We want to know at which strain along [110] under uniaxial stress the mean nearest-neighbour distance of BP (zinc blende) comes to 1.932 Å, give or take 0.001 Å. The calculations were done with PBEsol+D3(BJ) in GPAW. Keep in mind that we can run it at -1.5, -1, -0.5 and 0 %, and at no other setting.

I started at -0.5 %, which gave 1.941 Å.

The value so far is too high. Since stretching a crystal usually moves its atoms apart, the next setting belongs on the side that corrects this, so I tried -1.5 %, which gives 1.932 Å. That meets the target within the tolerance, so there was no need to go further. In all, the search used two runs.